For HfPtS4 (P2/m), the question is which biaxial strain in the (100) plane gives a mean nearest-neighbour distance of 2.4462 Å, to within 0.0010 Å. It is answered with r2SCAN+D3(BJ) calculations in the unnamed code. Only the following settings can be calculated: -1.5, 0, +1.5 and +3 %.

First run: 2.4393 Å at 0 %. Because stretching a crystal usually moves its atoms apart, a value that is too low points towards +3 %. That setting yields 2.4539 Å. A linear estimate from the last two runs puts the target near +1.4 %. The closest setting available, +1.5 %, gives 2.4463 Å. This is within the tolerance, so the search ends.